Identification of a crystal with a given Young's modulus among crystals of space group I4/mmm

This entry searches 12 crystals of space group I4/mmm for a Young's modulus of 329.0 GPa, allowing a deviation of 10.0 GPa. Each candidate is calculated separately with PET-MAD-S 1.6 in UPET 0.3.1. Previous calculations have established the mean nearest-neighbour distance of all candidates. The values are collected in the table that follows.

| candidate | mean nearest-neighbour distance (Å) |
|---|---|
| Al3In | 2.95 |
| Cd2SnTe3 | 3.04 |
| Ba3PdO4 | 2.31 |
| Ta3NbRu4 | 2.71 |
| Hf4TiN5 | 2.21 |
| Ba3NiO4 | 2.21 |
| Zn3AgPt4 | 2.70 |
| WSi2 | 2.60 |
| In3Au8Pd4Bi | 2.84 |
| Bi2TeO2 | 2.56 |
| Hf4NbN5 | 2.23 |
| Ba3PtO4 | 2.31 |

The selection is guided by a trend found earlier for crystals of space group I4/mmm: those with a larger mean nearest-neighbour distance tend to have a lower Young's modulus.

The search begins with Zn3AgPt4. Its Young's modulus is calculated to be 173.6 GPa.

Being too low, this result points to a crystal with a smaller mean nearest-neighbour distance. The choice falls on Ba3PdO4 (2.31 Å), which yields 73.3 GPa.

The calculation for Ba3PdO4 does not follow the rule of thumb, as the result moves away from the target. Other factors besides the mean nearest-neighbour distance are evidently involved, and further candidates are considered. Since the value is too low, Hf4TiN5 is calculated next, its mean nearest-neighbour distance (2.21 Å) being smaller. The result is 331.5 GPa.

The search thus ends with this crystal, whose value matches the target of 329.0 GPa within the tolerance.